**Selection of a crystal by degree of spin polarisation near the Fermi level from crystals that contain oxygen**

The aim was to find which of 8 crystals that contain oxygen had a degree of spin polarisation near the Fermi level of 60.2 %, within 2.0 %. The degree of spin polarisation near the Fermi level was calculated with HSE06 in the unnamed code, one candidate at a time. The geometries used here came from an earlier relaxation with r2SCAN.

Each candidate was listed with its mean atomic mass, which was known beforehand.

```
candidate           mean atomic mass (u)
CrAg2O2 (P-3m1)                       60
Ba2FePbO6 (Fm-3m)                     63
SrYFe2O5 (P4/mmm)                     41
NiMoO3 (R-3)                          41
MnPbO2 (Cmcm)                         74
Ba2FeBiO6 (Fm-3m)                     64
SrLaFe2O5 (P4/mmm)                    46
K2HfRuO6 (Fm-3m)                      45
```

Earlier results for crystals that contain oxygen had shown that those with a higher mean atomic mass mostly had a lower degree of spin polarisation near the Fermi level. This guided the choice of candidates.

The first candidate was CrAg2O2, with a degree of spin polarisation near the Fermi level of 75.2 %.

A result that high called for a higher mean atomic mass. The next candidate, Ba2FeBiO6, with a mean atomic mass of 64 u, gave 59.2 %.

This crystal was the one sought, and no further candidates were examined.